Among crystals of four elements, one crystal with the wanted band gap

Calculations with LDA in CP2K 2026.2 are made for one candidate after another, to find which of 13 crystals of four elements has a band gap of 1.02 eV within 0.20 eV. Before these calculations, the structures were relaxed with PBEsol, which is not the method used here.

For all candidates the mean atomic mass is known in advance, as listed here.

| candidate | structure | mean atomic mass (u) |
|---|---|---|
| Na2AlNiF7 | Imma | 24.1 |
| VInCd2O6 | C2/m | 48.7 |
| LaScAl2O6 | I-42m | 33.4 |
| ZnCr4GeC2 | P-6m2 | 46.3 |
| ScAlIn2As4 | P3m1 | 75.2 |
| Sc2Al3B3N8 | Pm | 19.7 |
| ZnFe2Co4Si | P4/mmm | 55.1 |
| VCo2MoSi2 | Pmn2_1 | 53.5 |
| LaYSc2O6 | Pmn2_1 | 41.4 |
| CaCoNiSn2 | I-4m2 | 79.0 |
| CsHClF | Ima2 | 47.1 |
| GaIn2As2P | P3m1 | 80.0 |
| AlGa2InO6 | R3 | 37.7 |

Previous calculations on crystals of four elements show a tendency for the band gap to be smaller when the mean atomic mass is higher, and this informs the selection.

First, CsHClF is calculated, giving 4.88 eV. Since the result is too high, GaIn2As2P is chosen next for its higher mean atomic mass of 80.0 u. The result is 0.00 eV. The last two results, joined by a straight line, point to a mean atomic mass near 73.1 u. The closest remaining candidate, ScAlIn2As4 (75.2 u), gives 0.46 eV. The value lies below the target. The next candidate has a lower mean atomic mass: VCo2MoSi2, at 53.5 u, which gives 0.00 eV. Contrary to expectation, the result for VCo2MoSi2 moved away from the target. This shows that the mean atomic mass alone is not decisive. The search proceeds. As the value is below the target, VInCd2O6 is tried next, having a lower mean atomic mass (48.7 u). It yields 1.08 eV. The crystal therefore meets the requirement, and the search stops after five runs.